The aim is a band gap of 0.343 eV for Mn4Te3Se (P4mm), with a tolerance of 0.005 eV. The required biaxial strain in the (001) plane is located by a series of rev-vdW-DF2 calculations in VASP. The settings considered here are restricted to -1, -0.5, 0, +0.5 and +1 %.

An initial run is made at 0 % and results in 0.292 eV. As the value lies below the target and one run alone does not indicate the trend, -1 % is tried next, giving 0.242 eV.

A linear estimate from the last two runs places the target near +1.02 %. The closest setting available is +1 %, and it yields 0.343 eV. The target is thus reached within the tolerance, and the search was completed after three runs.